Among 9 crystals that contain nitrogen, one is sought whose band gap equals 2.50 eV to within 0.07 eV. Candidates are calculated in turn with revTPSS, using VASP. As a guide, the table below gives the mean atomic mass, which is known for every candidate:

```
candidate         mean atomic mass (u)
Fe3NiN (Pm-3m)                    48.0
TaVN2 (P-6m2)                     65.0
Al5InN6 (Cm)                      27.8
Hf3C2N (C2/m)                     95.6
GaN (rock salt)                   41.9
TiTaNbN3 (P-6m2)                  60.6
YSc3In4N8 (P3m1)                  49.7
HfSi5N8 (R-3m)                    30.8
InAlN2 (R3m)                      42.5
```

The selection is guided by a trend found earlier for crystals that contain nitrogen: those with a higher mean atomic mass tend to have a smaller band gap. Starting with YSc3In4N8, one obtains a band gap of 0.72 eV. This is too low, so a crystal with a lower mean atomic mass is taken next: Al5InN6, whose mean atomic mass is 27.8 u. It gives 2.47 eV. The search thus ends with this crystal, whose value matches the target of 2.50 eV within the tolerance.